### Screening crystals of space group I4/mmm for a wanted density

Which of 10 crystals of space group I4/mmm has a density of 6.15 g/cm³, within 0.20 g/cm³? To answer this, candidates are calculated one after another with LDA in GPAW. For every candidate, the mean atomic mass is known beforehand, as shown below.

| candidate | mean atomic mass (u) |
|---|---|
| Ca2ZrO4 | 33.6 |
| BaCu2S2 | 65.7 |
| NbNi3 | 67.2 |
| BaMg2Si2 | 48.4 |
| Li2NiH4 | 10.9 |
| SrAg2Ge2 | 89.7 |
| BaFe2P2 | 62.2 |
| Sr2Bi | 128.1 |
| BaPd2P2 | 82.4 |
| CdAg3 | 109.0 |

For crystals of space group I4/mmm, earlier results show that a higher mean atomic mass mostly goes with a higher density, and the choice of candidates followed this trend. The first calculation, for BaMg2Si2, gives 3.55 g/cm³. Since the value is too low, the next candidate is SrAg2Ge2, with a higher mean atomic mass of 89.7 u. Its result is 7.40 g/cm³. The last two results give a linear estimate of about 76.3 u for the mean atomic mass. Among the candidates left, BaPd2P2 is closest with 82.4 u, and its result is 7.59 g/cm³. The result of BaPd2P2 goes against the rule of thumb and lies further from the target, so the mean atomic mass does not explain everything. The search continues. Since the value is too high, the next candidate is BaFe2P2, with a lower mean atomic mass of 62.2 u. Its result is 6.11 g/cm³. This is within the tolerance, and the search ended after four runs with this crystal.